Minimum direct gap of CdF2 (fluorite) as a function of pressure

Search for the pressure that brings the minimum direct gap of CdF2 (fluorite) to 5.68 eV, within 0.01 eV. The values are calculated with HSE06@PBE in GPAW 26.7.0. A relaxation with PBEsol preceded these calculations. Runs can be made only at 0, 2.5, 5 and 10 GPa. Settings in between cannot be run.

A first calculation at 0 GPa yields 5.63 eV. A value that is too low at an end setting leaves one direction open. The search takes that direction. 2.5 GPa gives 5.68 eV. The tolerance is met. The search stops here.